Objective: the biaxial strain in the (0001) plane at which MgNi2Te3 (P6_322) has an in-plane stress of 1.8 GPa, to within 0.2 GPa. Method: r2SCAN as implemented in VASP. Calculations are available only at the following settings: -1.6, -0.8, +0.8 and +1.6 %.

The search starts at +0.8 %, giving 0.9 GPa.

The current value is too low. Since more stretching needs more tensile stress, the next run uses +1.6 % and gives 1.7 GPa.

As this is within tolerance of the target value, no further runs are needed.